At what pressure does the lattice parameter b of Co2Sn3Pb (Fmm2) reach 8.9569 Å, within 0.0100 Å? Calculations with r2SCAN+SOC in the unnamed plane-wave code answer this. We may pick from 0, 2, 4, 6 and 8 GPa. No other setting can be run.

First try: 0 GPa. This gives 9.0663 Å. We know that pressure usually shortens the lattice parameters. The current value is too high. This points to 4 GPa as the next setting. The result is 8.9588 Å. This is within the tolerance. The search ends.